Aim: a crystal among 14 crystals of space group P-3m1 with an elastic constant C44 of 47 GPa, within 5 GPa. Method: PET-OMat-S in UPET 0.3.1, one candidate at a time. Known values of the formation energy, from earlier calculations, for each candidate:

| candidate | formation energy (eV/atom) |
|---|---|
| Fe3Co4Ni2Ge3 | -0.139 |
| MnWSb2 | 0.395 |
| Zn2Al3 | 0.122 |
| Sc2AlN3 | -1.672 |
| Mn2Fe | 0.030 |
| Mn3HgTe4 | -0.140 |
| TiTa5C6 | -0.699 |
| GaAuTe2 | -0.064 |
| Mg2ZnTeSe2 | -0.776 |
| TiAl2Co3 | -0.603 |
| Ba2CaSi6 | -0.334 |
| Zr3HfAl4N8 | -1.199 |
| Fe2TeSe | 0.027 |
| Sc2InN3 | -1.201 |

Among crystals of space group P-3m1, a higher formation energy has mostly gone with a lower elastic constant C44 in earlier results. I let this guide my choice.

The first candidate is Fe2TeSe, which gives 25 GPa. The value is below the target. I move to Mn3HgTe4, whose formation energy is lower (-0.140 eV/atom), and obtain 4 GPa. The result for Mn3HgTe4 went against the expected direction, so the formation energy is not all that matters. I carry on with the search. Since the result falls short of the target, I choose TiAl2Co3, with a lower formation energy of -0.603 eV/atom. It yields 63 GPa. From a straight line through the previous two points, I expect the target at a formation energy of roughly -0.477 eV/atom. I calculate Ba2CaSi6 (-0.334 eV/atom), the nearest one left, and obtain 46 GPa. The result is close enough to 47 GPa, so this crystal is my answer.